The question here is which biaxial strain in the (110) plane brings the in-plane stress of TaNbN (P4/nmm) to -11.96 GPa, with a tolerance of 1.00 GPa. The runs were done with PBEsol in VASP. We can run the calculations at -2, -1, +1 and +2 %, and at no other settings.

We start at -1 % and obtain -5.57 GPa.

So far the result is too high, and more stretching needs more tensile stress. That points to -2 % as the next setting. It gives -12.07 GPa. That is close enough to the target of -11.96 GPa, and the search stops.